This page follows a search among 14 crystals of space group Pm that contain germanium for a formation energy of −0.28 eV/atom, within 0.06 eV/atom. Each candidate gets its own MACE-MPA-0 calculation in MACE 0.3.16. Previous calculations supply the volume per atom for all candidates. We list them here.

| candidate | volume per atom (Å³) |
|---|---|
| Si10GeSn | 21.8 |
| HfTiSiGeO8 | 10.2 |
| Ni3RuSi2Ge2 | 13.3 |
| Si4Ge3Pb4C5 | 18.4 |
| Si3Ge3P8 | 21.6 |
| Zn2CdGeO4 | 13.6 |
| HfSi2Ge3N8 | 12.6 |
| Ge4BiSb3Te10 | 32.8 |
| Ni3PdGe4 | 14.4 |
| Ni4Ir4Si5Ge3 | 14.0 |
| CoNi3Ge4 | 13.6 |
| Si3Ge3N8 | 11.6 |
| Si14GeC | 19.3 |
| PdPt3Si2Ge2 | 15.9 |

For crystals of space group Pm that contain germanium, earlier results link a larger volume per atom to a higher formation energy in most cases, and we pick candidates accordingly.

First comes Si3Ge3N8, with a result of −0.63 eV/atom.

We need a higher result, so we take Ni4Ir4Si5Ge3, with a larger volume per atom of 14.0 Å³. The calculation gives −0.49 eV/atom.

From the last two points, a straight line gave about 17.6 Å³ for the volume per atom at the target. Si4Ge3Pb4C5, with 18.4 Å³, was nearest among those left and gave 0.65 eV/atom.

A straight line through the last two results puts the target at a volume per atom of about 14.8 Å³. Of the crystals left, Ni3PdGe4 comes nearest, with 14.4 Å³. It gives −0.33 eV/atom.

This crystal meets the target of −0.28 eV/atom, so the search ends after four runs.